At what share of Sc replaced by Al does the band gap of ScN (rock salt) reach 4.665 eV, within 0.200 eV? This is determined by calculations with revPBE in FLEUR MaX-R8.1. The structures used were those relaxed previously with PBEsol, a separate method. Runs can be carried out at the following settings only: 0, 25, 50, 75 and 100 %.

Starting at 75 %, the result is 2.106 eV. Since the result lies below the target and the direction is not yet known, a second run is made at 100 %, giving 4.639 eV. This is within the tolerance, and the search ends here.